# Determination of the share of As replaced by P that sets the volume per atom of Al2InAs3 (P3m1)

At which share of As replaced by P does the volume per atom of Al2InAs3 (P3m1) come to 24.254 Å³, to within 0.200 Å³? Calculations with PBEsol in VASP are used to find out. Only the settings 0, 33.3, 50, 83.3 and 100 % can be run.

The first run, at 50 %, gives 23.232 Å³. As the value is too low and one run gives no direction, a second calculation is performed at 100 %, with the result 22.007 Å³. A straight line through the last two runs reaches the target at about 8 %. The nearest available setting is 0 %, which gives 24.584 Å³. The target is bracketed by 0 % and 50 %. A run at 33.3 %, which lies between the two, gives 23.679 Å³. The target of 24.254 Å³ falls between the results for 0 % and 33.3 %, which are neighbouring settings, but neither result is within the tolerance. No available setting meets the target. The nearest result is 24.584 Å³, from 0 %. A straight line between the two results gives 24.254 Å³ at about 12 %.